# Search over the thickness of a hydrogen-capped film with (110) faces for a target minimum direct gap in SiC (zinc blende)

The target is a minimum direct gap of 1.86 eV ± 0.05 eV for SiC (zinc blende). The thickness of a hydrogen-capped film with (110) faces is varied and each setting is evaluated with PBEsol in GPAW. Crystal structures were relaxed beforehand with PBE. Calculations are available only at the following settings: 6.2, 10.8, 15.5 and 20.1 Å.

The first run, at 15.5 Å, gives 1.63 eV. This is below the target. A second run at 6.2 Å establishes the direction and gives 2.45 eV. The results at 6.2 Å and 15.5 Å bracket the target. A run at 10.8 Å, between them, yields 1.85 eV. As this is within tolerance of the target value, no further runs are needed.